Calculations at the HSE06 level in the unnamed code are used here to find, one by one, which of 16 crystals that contain boron has a minimum direct gap of 1.83 eV, within 0.20 eV. Relaxation of the structures had been done with PBEsol before this step. Known values of mean atomic mass for the candidates are collected below.

```
candidate            mean atomic mass (u)
B3Sb2P (P3m1)                          51
In3BN4 (Pm)                            51
Al2InBN4 (P-42m)                       29
Al2BN3 (P3m1)                          18
AlBN2 (R3m)                            16
LaBO3 (Pnma)                           40
LiGeBO4 (I-4)                          22
B4Sb3As (Amm2)                         60
Y3ScIn4B4N12 (P3m1)                    41
Al2B4AsP5 (Pmm2)                       27
AlBN2 (Cm)                             16
BN (wurtzite)                          12
Al5B3N8 (Pm)                           17
B2PN (P3m1)                            17
B2SbN3 (C2/m)                          31
ScGa2B3N6 (Cm)                         25
```

For crystals that contain boron, earlier results indicate that minimum direct gap mostly falls where mean atomic mass is higher. The search uses this to pick candidates.

Starting with ScGa2B3N6, the calculation gives 3.99 eV. Since the result is above the target, LaBO3 is chosen next for its higher mean atomic mass of 40 u. Its result is 6.82 eV. The result for LaBO3 moved away from the target, against the rule of thumb, so mean atomic mass is not all that counts. The search goes on. Since the result is above the target, B4Sb3As is chosen next for its higher mean atomic mass of 60 u. Its result is 1.27 eV. Too low. Next is B3Sb2P, whose mean atomic mass of 51 u is lower, with a result of 1.71 eV. With this result the crystal that was looked for has been found.